The question is which biaxial strain in the (0001) plane brings the minimum direct gap of Al3GaO6 (R-3) to 6.3 eV within 0.1 eV. It is answered by runs with HSE06@PBE in GPAW 26.7.0. All calculations start from structures relaxed with PBEsol. Results can be obtained at -2, -1, 0, +1 and +2 % only.

At 0 %, the first calculation gives 6.6 eV.

This is above the target. To learn which way to go, a second run is made at +2 %. It gives 6.3 eV. This is within the tolerance of the target. The search ends with two runs in total.